**Search of crystals that contain zinc for a target band gap**

Among 15 crystals that contain zinc, one with a band gap of 2.34 eV, within 0.08 eV, is sought. Calculations use HSE06 in VASP, one candidate per run. Structures: relaxed in advance with PBE, not with the method used for these values. The table below gives the mean atomic mass of every candidate, which is known beforehand.

```
candidate     structure  mean atomic mass (u)
K3ZnHg2Sb3          R32                 105.5
Mn2ZnCdTe4           Pm                  99.8
MgZn5O6              Cm                  37.3
ZnGaS2Cl           P2/m                  46.9
ZnCo2S4          spinel                  44.5
Ba2ZnSeO6         Fm-3m                  51.5
MnZnSeS            P3m1                  57.8
MgZnO2               Cm                  30.4
Zn3TeSeS           P3m1                  72.5
ZnBe3Te2S2          R3m                  51.5
Zn2Cd2HgSe5        P3m1                  95.1
Zn4CdSe5          I-4m2                  76.9
ZnIn2Se4          I-42m                  87.3
ZnCdTeSe     I2_12_12_1                  96.1
ZnAg2SiSe4           P1                  78.1
```

Guide for crystals that contain zinc: a higher mean atomic mass mostly means a smaller band gap, according to earlier results.

Candidate 1: MgZn5O6. Result: 2.76 eV.

The last value is too high. Moving to a higher mean atomic mass, the next candidate is Ba2ZnSeO6, with 51.5 u. It gives 0.77 eV.

A straight line through the last two results places the target at a mean atomic mass of about 40.3 u. Of the remaining candidates, ZnCo2S4 is nearest, at 44.5 u, and gives 1.81 eV.

After three runs, the search ends with no crystal found. On the evidence and the guiding rule, the required mean atomic mass lies between 37.3 u and 44.5 u, and no remaining candidate has a mean atomic mass in that range. The nearest value obtained was that of MgZn5O6, 2.76 eV.